## A target volume per atom among crystals of three elements

Which of 14 crystals of three elements reaches a volume per atom of 16.1 Å³, within 0.8 Å³? We answer this with PBEsol in VASP, calculating one candidate at a time. The following table gives the known mean atomic mass for all candidates.

| candidate | structure | mean atomic mass (u) |
|---|---|---|
| TiOsAs | P31m | 104.3 |
| Hf3SnS8 | P2 | 75.9 |
| Mg2Zn3Te5 | Imm2 | 88.3 |
| Fe2Te3S | Pm | 87.8 |
| Ge3SnO8 | C222 | 38.7 |
| AgRh2Ru | P3m1 | 103.7 |
| Li2PdH4 | I4/mmm | 17.8 |
| Ni6Si2B | P-62m | 46.6 |
| Ti3AlC2 | P6_3/mmc | 32.4 |
| ZrCdO3 | R3c | 50.3 |
| GaAuTe2 | R3m | 130.5 |
| Li4NCl | R-3m | 12.9 |
| Hg2IBr | I4mm | 152.0 |
| GdScIr4 | F-43m | 161.8 |

Earlier results for crystals of three elements show that those with a higher mean atomic mass mostly have a larger volume per atom. This guides the choice among the candidates. Hf3SnS8 comes first and gives a volume per atom of 21.5 Å³. To bring the value down, the next candidate is Ge3SnO8, with a lower mean atomic mass of 38.7 u. It gives 11.3 Å³. A linear estimate from the last two results places the target near a mean atomic mass of 56.2 u. The closest remaining candidate is ZrCdO3, at 50.3 u, which yields 12.9 Å³. After three runs, the search stops with no crystal found. The results and the search rule place the mean atomic mass of the wanted crystal between 50.3 u and 75.9 u. No untried candidate lies in this interval. The nearest value comes from ZrCdO3, with 12.9 Å³.